For SiGe (C2/c), I need the thickness of a hydrogen-capped film with (001) faces that brings the electron affinity to 3.73 eV, within 0.03 eV. The runs use PBEsol in GPAW 26.7.0. Only 5.6, 8.3, 11.1 and 13.9 Å can be computed, so I stay with those.

I start at 8.3 Å. It gives 3.60 eV. Too low. One run does not show which way to go, so I try 5.6 Å. It gives 3.21 eV. Wrong direction. I go to the other side, 11.1 Å. It gives 3.74 eV. That meets the target of 3.73 eV, and I end the search.